From a pool of 8 crystals of space group P2_13 that contain palladium, one candidate at a time is calculated with PET-OMAD-S in UPET, with the goal of finding a Young's modulus of 172.6 GPa to within 2.0 GPa. The candidates are listed below together with their volume per atom, as obtained in earlier calculations.

| candidate | volume per atom (Å³) |
|---|---|
| PdSbS | 19.5 |
| AlPd | 14.2 |
| PdAsS | 17.4 |
| PdBiSe | 22.0 |
| PdAsSe | 18.8 |
| PdSeS | 18.1 |
| PdSi | 13.9 |
| GaPd | 14.5 |

The choice of candidates is guided by the observation, from earlier results for crystals of space group P2_13 that contain palladium, that a larger volume per atom tends to coincide with a lower Young's modulus. The first candidate, PdSbS, gives a Young's modulus of 99.2 GPa. The result is below the target, so AlPd, with a smaller volume per atom of 14.2 Å³, is calculated next and gives 173.5 GPa. This crystal thus satisfies the target, and the search ends after two runs in total.